We want the biaxial strain in the (10-10) plane at which the band gap of Al4C3 (R-3m) comes to 1.275 eV, give or take 0.020 eV. Calculations with optB86b-vdW in VASP 6.6.1 should tell us. We did not relax the structures in this step. That had already been done with r2SCAN. The settings available for runs are -3, -2, -1 and 0 %, and only those.

Our first run is at 0 %. It comes out at 1.367 eV.
Run one was already at the end of the range, and the value was too high. That leaves one direction to go, so the next run used −2 %. Result: 1.137 eV.
From the last two runs, a linear estimate lands at about −0.8 %. The closest setting we can use is −1 %. Result: 1.264 eV.
Good enough: it is inside the tolerance band around 1.275 eV, so no further runs are needed.